### Which of the crystals of space group Pmm2 has the wanted bulk modulus

Among 11 crystals of space group Pmm2, we want one with a bulk modulus of 55.75 GPa, give or take 6.00 GPa. The calculations use PET-OMat-S in UPET and treat one candidate per run.

The table below lists the volume per atom of every candidate, as known from earlier calculations.

| candidate | volume per atom (Å³) |
|---|---|
| Cd2Hg2Te2SeS | 32.4 |
| Ta3NbN4 | 11.0 |
| Ag5PdSn2 | 18.8 |
| Co2NiMo | 11.9 |
| Co2Ni3Pd2Pt | 12.7 |
| Fe2Ni4PtIr | 12.2 |
| Co3Cu2AgSn2 | 14.4 |
| CuPd5Sn2 | 16.1 |
| ZrNb2MoO8 | 10.8 |
| GaTlAsP | 26.1 |
| Co7Ni | 10.8 |

Earlier results for crystals of space group Pmm2 show that those with a larger volume per atom mostly have a lower bulk modulus. This guides which candidate to try next.

The search begins with Fe2Ni4PtIr, whose bulk modulus is 120.43 GPa.

Too high, so we choose a larger volume per atom. The next candidate is Ag5PdSn2 (18.8 Å³), which gives 80.12 GPa.

That is too high, so the next candidate has a larger volume per atom: GaTlAsP, with 26.1 Å³. It gives 52.63 GPa.

This is the crystal the search was looking for.